Among 12 crystals that contain tin, I'm looking for one whose density comes to 5.80 g/cm³, within 0.20 g/cm³. Method: r2SCAN in the unnamed code, one candidate per run.

For reference, the mean atomic mass of each candidate, known beforehand:

```
candidate,structure,mean atomic mass (u)
Ge3Sn2C,P3m1,77.89
MnAg4Sn,R3m,100.85
SiSn3O8,C2/m,42.68
Ge3SnO8,C2,38.72
SnF3,Fm-3m,43.93
RuSn2,I4/mcm,112.83
Si4GeSn2C5,Cm,40.20
RhSn,NiAs type,110.81
HfAgSn,P-62m,135.02
GeSn3O8,P312,46.40
Sn9Pb,C2,127.56
ZnSnO3,R32,46.42
```

Guide for the choice: in earlier results for crystals that contain tin, those with a higher mean atomic mass mostly also have a higher density.

1. Ge3SnO8 goes first and comes out at 4.20 g/cm³.
2. Too low. Going to a higher mean atomic mass, I picked Ge3Sn2C (77.89 u), which gives 5.76 g/cm³.

This result fits, so this crystal is the answer and the search ends.